Wanted is the strain along [1-100] under uniaxial stress at which the volume per atom of WSeS (P-3m1) comes to 18.33 Å³, give or take 0.03 Å³. The answer comes from calculations with PBE+D3(BJ) in VASP. Results can be obtained at -2.4, -1.2, 0, +1.2 and +2.4 % only.

The first run, at 0 %, gives 18.61 Å³.

So far the value is too high. It is known that stretching a crystal usually gives it more volume. This points to -2.4 % as the next setting. The result is 18.32 Å³.

The result is close enough to the target. No further runs are needed.